Finding the shear strain between [010] and [001] at which ZrO2 (P2_1/c) reaches a target minimum optical phonon frequency

The minimum optical phonon frequency of ZrO2 (P2_1/c) depends on the shear strain between [010] and [001]. Using PBEsol in the unnamed plane-wave code, we search for the setting that brings it to 106.05 cm⁻¹, within 0.50 cm⁻¹. Calculations can be carried out only at the following settings: 0, +2.25, +4.5 and +6.75 %.

The run at 0 % serves as a starting point and gives 107.16 cm⁻¹. An initial value above the target, obtained at the limit of the range, left settings on only one side to try. Next was +4.5 %: 101.95 cm⁻¹.

The target is bracketed by the runs at 0 % and +4.5 %. A run at +2.25 %, which lies between them, gives 105.94 cm⁻¹. The result falls within the tolerance, and the search stops after three runs. If one interpolates between the runs, the value 106.05 cm⁻¹ itself corresponds to a setting of about +2.05 %.